Choosing among crystals that contain hafnium by maximum zone-centre phonon frequency without LO shift

The task is to find, among 12 crystals that contain hafnium, a crystal whose maximum zone-centre phonon frequency without LO shift is 519 cm⁻¹. A deviation of 20 cm⁻¹ is allowed. The calculations use PET-OMAD-S in UPET 0.3.1, one crystal after another. We already know the bulk modulus of every candidate from earlier calculations. The values are as follows.

```
candidate    structure  bulk modulus (GPa)
Sr2Hf2Pb2Bi         Cc               44.63
Hf2AsC            R-3m              169.48
Zr2HfN3          P-6m2              232.02
HfTa3Si4            Pm              176.38
HfTiC2            Pmmn              243.87
Zr2HfTaN4         P3m1              252.33
HfPd2PtGe2        P2/m              153.23
Zr2Hf5C7        I4/mmm              223.25
Zr2HfN3          P-3m1              250.75
ZrHfGa            Ima2              106.02
Hf2NbC3         I4/mmm              247.17
ZrHfW2Mo2         Imm2              196.80
```

Among crystals that contain hafnium, a higher bulk modulus mostly goes with a higher maximum zone-centre phonon frequency without LO shift. This is known from earlier results, and it guides our choice.

First we calculate Sr2Hf2Pb2Bi. This gives 159 cm⁻¹. Too low. We move to a higher bulk modulus and choose Hf2AsC (169.48 GPa). This gives 522 cm⁻¹. This crystal meets the target of 519 cm⁻¹. We stop after two runs.